Search over thickness of a film with (111) faces for a target minimum direct gap of Mg2Ge (antifluorite)

This search looks for the thickness of a film with (111) faces that gives Mg2Ge (antifluorite) a minimum direct gap of 0.935 eV, within 0.010 eV. All runs use PBEsol+D3(BJ) in SIESTA 5.4.2. The choice is limited to 3.7, 7.4, 11.1 and 14.8 Å. Runs at other settings are not possible.

First setting 11.1 Å. The value comes out as 0.967 eV. The value lies above the target. A second run at 3.7 Å should show the direction. It gives 0.752 eV.

3.7 Å and 11.1 Å bracket the target. So 7.4 Å is tried next. Result: 0.935 eV. The target was 0.935 eV. This result is within the tolerance. No further runs are needed.